The question was at which biaxial strain in the (110) plane the phonon-limited electron mobility at 300 K in the strained plane of BaTe (rock salt) came to 53.15 cm²/(V s), within 0.60 cm²/(V s). This was answered by PBEsol calculations in Quantum ESPRESSO 7.5. Mobilities combine HSE06 bands (VASP) with GGA electron–phonon couplings (Quantum ESPRESSO). Runs were possible only at -2, -1, 0, +1 and +2 %.

The series began at 0 %, with a result of 56.26 cm²/(V s). Too high. With only one point the direction was not known, so a second run followed at −2 %, giving 62.50 cm²/(V s).

The last two results, joined by a straight line, put the target near +1.0 %. The next run was at +1 %, the closest available, and gave 53.37 cm²/(V s). The result lay within the tolerance, so the search stopped there.